Which share of Ni replaced by Pd gives the wanted lattice parameter c for Ni3Pt2 (C2/m)

Target: a lattice parameter c of 6.283 Å for Ni3Pt2 (C2/m), within 0.020 Å. I vary the share of Ni replaced by Pd and calculate with PET-OMat-S, using UPET. Runs are possible at 0, 33.3, 66.7 and 100 % only.

First run, at 66.7 %: 6.142 Å. Too low, direction unknown. I try 100 % and get 6.280 Å. That meets the target of 6.283 Å, and I end the search.